The question here is which biaxial strain in the (001) plane gives Si (diamond) a volume per atom of 19.93 Å³, within 0.05 Å³. We calculate the volume per atom with PBE, using ABINIT 10.8.3. We can only run the calculations at -2, -1, 0, +1 and +2 %.

The search starts at −1 %, where the result is 20.18 Å³. The current value is too high, and stretching a crystal usually gives it more volume. The next setting is therefore −2 %. It returns 19.92 Å³. This lies within the tolerance of the target, so the search ends after two runs.